## Searching among crystals that contain silicon for a crystal with a set maximum zone-centre phonon frequency without LO shift

The task is to find, among 12 crystals that contain silicon, one with a maximum zone-centre phonon frequency without LO shift of 700 cm⁻¹ to within 20 cm⁻¹. I run MACE-MPA-0 in MACE 0.3.16 for one candidate after another. Earlier calculations provide the mean nearest-neighbour distance for all candidates, as follows.

| candidate | structure | mean nearest-neighbour distance (Å) |
|---|---|---|
| ZnSiO3 | R-3c | 1.7081 |
| Si5PbN8 | R-3m | 1.8746 |
| CoPd2Si6 | Immm | 2.3662 |
| ZrSiGePbO8 | P2 | 1.9044 |
| CoNi3Si2 | P2_1/m | 2.3120 |
| VCoRuSi6 | I4mm | 2.3919 |
| CoPtSi2 | P2_1 | 2.3699 |
| Fe4Si3C | R3 | 2.0523 |
| Ta2Nb2SiC3 | R3m | 2.2654 |
| Ti3TaSi2Ge2 | Pmmm | 2.6058 |
| Ca6SiGeO2 | Imm2 | 2.5325 |
| CoNi2IrSi4 | Pm | 2.3159 |

The choice follows what earlier results show for crystals that contain silicon, namely that the maximum zone-centre phonon frequency without LO shift tends to fall as the mean nearest-neighbour distance rises. First I calculate Ca6SiGeO2 and get 343 cm⁻¹. Since this falls short, the next candidate should have a smaller mean nearest-neighbour distance. I choose Ta2Nb2SiC3, at 2.2654 Å, and get 612 cm⁻¹. Below the target. A crystal with a smaller mean nearest-neighbour distance comes next, Fe4Si3C with 2.0523 Å, giving 495 cm⁻¹. The rule of thumb fails for Fe4Si3C: its result is further from the target. So the mean nearest-neighbour distance does not settle it, and I keep searching. As the result lies below the target, the next choice is Si5PbN8, with a smaller mean nearest-neighbour distance of 1.8746 Å. It gives 827 cm⁻¹. Linear estimate from the last two runs: a mean nearest-neighbour distance of about 1.9426 Å. Of those left, ZrSiGePbO8 (1.9044 Å) is nearest and gives 692 cm⁻¹. That matches the target of 700 cm⁻¹ within the tolerance, and I stop after five runs.